### Finding a match for a specified work function among films that contain tin

To find a crystal among 15 films that contain tin whose work function equals 4.163 eV within 0.050 eV, we calculated the work function candidate by candidate using PBEsol in GPAW 26.7.0. Values of the mean nearest-neighbour distance for all candidates are available from earlier calculations and are listed below.

\begin{tabular}{lrrr}
\hline
candidate & crystal structure & film & mean nearest-neighbour distance (Å) \\
\hline
Ni2Pd2Si3Sn(010) & – & 11 Å, Sn at the surface & 2.377 \\
Hf3Be2Sn5(11-20) & – & 8 Å, Be at the surface & 2.798 \\
LuAuSn(110) & half-Heusler & 11.6 Å & 2.815 \\
Mn3Sn(0001) & P6\_3/mmc & 6.4 Å & 2.534 \\
Ca2GaSn(010) & Amm2 & 4.5 Å & 2.834 \\
AlIn2Sn3(010) & – & 10 Å, Al at the surface & 2.938 \\
LiSn2As2(11-20) & – & 8 Å, Sn at the surface & 2.664 \\
Ge2SnPb(100) & Pmn2\_1 & 8.8 Å & 2.674 \\
CuAu2Sn(110) & P4mm & 10.1 Å & 2.704 \\
GaSn2Pb2(100) & P2/c & 12.2 Å & 2.862 \\
Cu3Sn(100) & Pmmn & 6.4 Å & 2.610 \\
Li2AgSn2(001) & I4\_1/amd & 5.0 Å & 2.702 \\
SiSn3(110) & I-42d & 8.4 Å & 2.715 \\
AlCu2Sn(10-10) & – & 7 Å, Al at the surface & 2.476 \\
CrMo2Sn6(0001) & – & 7 Å, Mo at the surface & 2.804 \\
\hline
\end{tabular}

For films that contain tin, a larger mean nearest-neighbour distance has mostly been found alongside a smaller work function in earlier results, which informed the order in which candidates were examined. The initial calculation, for CuAu2Sn(110), gives 4.749 eV. This is above the target, so we turned to a crystal with a larger mean nearest-neighbour distance, namely Ca2GaSn(010) (2.834 Å), which gives 2.138 eV. Going by a linear estimate through the last two results, the target lies at a mean nearest-neighbour distance near 2.733 Å. Among the remaining crystals, SiSn3(110) is closest with 2.715 Å, and it gives 4.259 eV. As the value lies above the target, the search continued with Hf3Be2Sn5(11-20), which has a larger mean nearest-neighbour distance of 2.798 Å and gives 4.153 eV. This candidate is accordingly the crystal in question, which brought the search to an end.